The task was to identify, among 13 crystals of space group I-4m2 that contain phosphorus, a crystal with an elastic constant C11 of 161 GPa ± 3 GPa. I calculated candidates one by one using PET-OMat-S+D3(BJ) in UPET 0.3.1. I start from the formation energy of the candidates, which earlier calculations have already determined. The values are listed below.

\begin{tabular}{lr}
\hline
candidate & formation energy (eV/atom) \\
\hline
Al2InAs2P & -0.3562 \\
Al2InAsP2 & -0.3869 \\
Cs5SrCaP3 & -0.4761 \\
AlIn2As2P & -0.2460 \\
In2BAs2P & 0.1154 \\
Al2GaAsP2 & -0.4582 \\
Al2GaSbP2 & -0.2904 \\
Al2GaP2N & -0.6267 \\
GaIn2P3 & -0.2401 \\
Al5As2P3 & -0.5055 \\
Al6GaP7 & -0.5534 \\
GaIn2As2P & -0.2013 \\
Al2BAsP2 & -0.2283 \\
\hline
\end{tabular}

To choose among the candidates, I rely on earlier results for crystals of space group I-4m2 that contain phosphorus, which show that those with a higher formation energy mostly have a lower elastic constant C11. I began with Cs5SrCaP3, whose elastic constant C11 I calculated as 34 GPa. Since the value falls short of the target, I took Al2GaP2N, whose formation energy is lower at -0.6267 eV/atom. The result was 210 GPa. By a linear estimate from the last two results, the target corresponds to a formation energy near -0.5848 eV/atom. The closest candidate left is Al6GaP7, at -0.5534 eV/atom. It gave 160 GPa. This crystal is the one I was looking for.